To find the strain along [001] under uniaxial stress at which the band gap of Ga5InAs3P3 (Pm) is 0.59 eV, within 0.01 eV, I ran a series of calculations with PBEsol in GPAW 26.7.0. I should add that I can only run the calculations at 0, +1, +2 and +3 % and at nothing in between.

To begin with I tried 0 %, which gave 0.64 eV. Because the run at the end of the range already gave too high a value, the remaining candidates all lay on one side of it. Of those, +2 % was next, and it gave 0.53 eV. A linear estimate from the last two runs gives roughly +0.9 %, and since +1 % is the nearest available setting, I ran that and obtained 0.59 eV. Since this lies within the tolerance, the search was complete after three runs.